Here we look for the strain along [010] under uniaxial stress at which the transverse strain of ZrTiO4 (Cm) equals 0.39 %, within 0.04 %, based on LDA calculations in SIESTA. Runs are available only at the following settings: -1.6, -0.8, +0.8 and +1.6 %.

The search starts at -0.8 %, which gives 0.20 %.

Going to -1.6 % is the natural next step, because the value is too low and a crystal that is stretched in one direction usually shrinks across it. The run at -1.6 % gives 0.40 %. That is within the tolerance, so the search ends here.